# Finding a suitable maximum atomic spin moment among crystals of space group P-3m1

Here the question is which of 12 crystals of space group P-3m1 reaches a maximum atomic spin moment of 3.099 μB, within 0.070 μB. The candidates are calculated with LAK in VASP 6.6.1, one at a time. The crystal structures were relaxed beforehand with PBEsol, a different method from the one used for these values. Each candidate's density of states near the Fermi level has been calculated before, and the values are summarised below.

| candidate | DOS within 0.2 eV of the Fermi level (states/eV per atom) |
|---|---|
| LuScMn2O6 | 0.05 |
| VMnSb2 | 0.47 |
| ZrCrN2 | 0.23 |
| CrFeTe2 | 1.16 |
| MnFeTe2 | 0.26 |
| MnFe3Co2 | 0.55 |
| Ni2Pt | 1.05 |
| VMnAs2 | 0.58 |
| CoCuPd | 0.66 |
| Mn3Zn2Au | 0.37 |
| ScMn2InO6 | 0.08 |
| MnPdTe2 | 0.45 |

Since earlier results for crystals of space group P-3m1 show that a higher density of states near the Fermi level mostly goes with a smaller maximum atomic spin moment, we can use the density of states near the Fermi level to guide the choice. The first candidate is Mn3Zn2Au, with a maximum atomic spin moment of 3.947 μB. Too high. CoCuPd, with a higher density of states near the Fermi level of 0.66 states/eV per atom, comes next. It yields 2.097 μB. A straight line through the last two results puts the target at a density of states near the Fermi level of about 0.50 states/eV per atom. Of the remaining candidates, VMnSb2 comes nearest, with 0.47 states/eV per atom, and gives 3.525 μB. Joining the last two results with a straight line points to a density of states near the Fermi level near 0.53 states/eV per atom. The closest remaining candidate is MnFe3Co2, at 0.55 states/eV per atom, which yields 2.997 μB. After four runs, it is worth taking stock. The rule behind the search, together with the values computed so far, places the wanted density of states near the Fermi level between 0.47 states/eV per atom and 0.55 states/eV per atom. None of the candidates left to try has a value in that interval, so the search stops at this point. Of the crystals computed, MnFe3Co2 came closest, at 2.997 μB.